Goal: among 12 crystals of space group I-4m2, find one whose elastic constant C33 is 86.0 GPa within 10.0 GPa. Method: MACE-MPA-0 calculations in MACE, one candidate after another.

Before choosing, we collect what is already known. Earlier calculations provide the mean nearest-neighbour distance for each candidate:

\begin{tabular}{lr}
\hline
candidate & mean nearest-neighbour distance (Å) \\
\hline
CaNiCuP2 & 2.4717 \\
NbAl2Pt & 2.7078 \\
HfGe2SnO8 & 1.8258 \\
BaCoPtAs2 & 2.6519 \\
Hf4CN & 2.2196 \\
MgTi2Ga & 2.8082 \\
Zn2CuO3 & 1.9943 \\
Cd5Te4Se & 2.8313 \\
SiGeO4 & 1.8052 \\
Cu2AgIr & 2.6577 \\
LaFePtSi2 & 2.5669 \\
ZrNbGe2O8 & 1.8310 \\
\hline
\end{tabular}

The choice is guided by earlier results for crystals of space group I-4m2. In these, the crystals with a larger mean nearest-neighbour distance mostly have a lower elastic constant C33.

Candidate 1 is ZrNbGe2O8, with a calculated elastic constant C33 of 399.7 GPa. The result is above the target. The next choice is a crystal with a larger mean nearest-neighbour distance: Cd5Te4Se, at 2.8313 Å. It gives 44.0 GPa. Linear estimate from the last two results: mean nearest-neighbour distance about 2.7132 Å. The nearest remaining candidate, NbAl2Pt at 2.7078 Å, gives 271.0 GPa. From the last two results, a straight line points to a mean nearest-neighbour distance near 2.8084 Å. MgTi2Ga is nearest among those left, with 2.8082 Å, and gives 157.8 GPa. The search stops after four runs without a result. According to the results so far and the guiding rule, the mean nearest-neighbour distance of the wanted crystal should lie between 2.8082 Å and 2.8313 Å. No candidate left untried lies within this interval. The closest value came from Cd5Te4Se: 44.0 GPa.